I search for the biaxial strain in the (001) plane at which the volume per atom of Si2GeO6 (C222) comes to 15.070 Å³, accepting a deviation of 0.020 Å³. Each run is a PBE calculation in SIESTA 5.4.2. Runs are only possible at -1.6, -0.8, 0, +0.8 and +1.6 %.

The first run, at -1.6 %, gives 14.718 Å³. So far the value is too low. From physics, stretching a crystal usually gives it more volume. I therefore continue with -0.8 %, and the result is 14.817 Å³. I draw a straight line through the last two results. It meets the target near +1.24 %, so I run at +1.6 %, the closest setting, and get 15.079 Å³. The result lies within the tolerance, and I end the search.